This search looked for a crystal among 8 films that contain silicon whose density of states near the Fermi level was 0.41 states/eV per atom to within 0.03 states/eV per atom. Each candidate was calculated separately with PBEsol in VASP 6.6.1.

The following values of mean nearest-neighbour distance, one per candidate, came from earlier calculations.

\begin{tabular}{lrrr}
\hline
candidate & crystal structure & film & mean nearest-neighbour distance (Å) \\
\hline
ZnSiBiAs(11-20) & R3m & 6.2 Å & 2.4413 \\
WSiC2(11-20) & R3m & 9.3 Å & 1.8955 \\
NiPdSi2(010) & Pmmn & 9.9 Å & 2.3520 \\
ThPd2Si2(100) & I4/mmm & 10.4 Å & 2.5430 \\
NiSi(100) & – & 10 Å, Si at the surface & 2.2638 \\
TiNiSi(010) & Pnma & 7.3 Å & 2.3427 \\
TiTaSi2Ge2(110) & F222 & 8.4 Å & 2.5431 \\
W3MoSi8(010) & Cmmm & 3.9 Å & 2.4991 \\
\hline
\end{tabular}

Candidates were picked using a trend seen in earlier results for films that contain silicon, where those with a larger mean nearest-neighbour distance mostly showed a higher density of states near the Fermi level. ThPd2Si2(100) was calculated first and gave 0.69 states/eV per atom. Since the last result exceeded the target, TiNiSi(010) was tried next, as its mean nearest-neighbour distance of 2.3427 Å was smaller. It gave 1.05 states/eV per atom. Contrary to the rule of thumb, TiNiSi(010) moved the result away from the target. This showed that mean nearest-neighbour distance alone did not decide the outcome, and the search went on. To bring the value down toward the target, WSiC2(11-20) was taken next for its smaller mean nearest-neighbour distance of 1.8955 Å. The result was 0.41 states/eV per atom. This crystal met the tolerance, and the search ended with it. In total, three runs were made.